The minimum direct gap of crystals of space group P6_3/mmc: picking a crystal that meets a target

Our goal is a crystal with a minimum direct gap of 2.2 eV, allowing 0.2 eV either way. There are 11 crystals of space group P6_3/mmc to choose from, and each calculation, done with PBEsol in the unnamed plane-wave code, covers one of them. Here is the shortest interatomic distance of each candidate, taken from earlier calculations.

| candidate | shortest distance (Å) |
|---|---|
| MoS2 | 2.38 |
| K3Sb | 3.47 |
| GaSe | 2.41 |
| BaF2 | 2.52 |
| BN | 1.44 |
| CuScO2 | 1.81 |
| Be3N2 | 1.64 |
| MoTe2 | 2.69 |
| WS2 | 2.39 |
| PbS | 2.86 |
| Li2O2 | 1.52 |

For crystals of space group P6_3/mmc, earlier results show the shortest interatomic distance and the minimum direct gap mostly moving in opposite directions, so a larger shortest interatomic distance suggests a smaller minimum direct gap. That guides our choice. We start with MoTe2, which gives 0.8 eV. Since the result is too low, WS2 comes next. Its shortest interatomic distance of 2.39 Å is smaller. The calculation gives 1.9 eV. Using a linear estimate through the last two points, we aim for a shortest interatomic distance of about 2.31 Å. That leads us to MoS2, with 2.38 Å, and the result is 1.8 eV. The value for MoS2 went the wrong way. This shows that the shortest interatomic distance is only a rough guide. Since the result is too low, CuScO2 comes next. Its shortest interatomic distance of 1.81 Å is smaller. The calculation gives 2.3 eV. This crystal meets the target, and we have found it after four runs.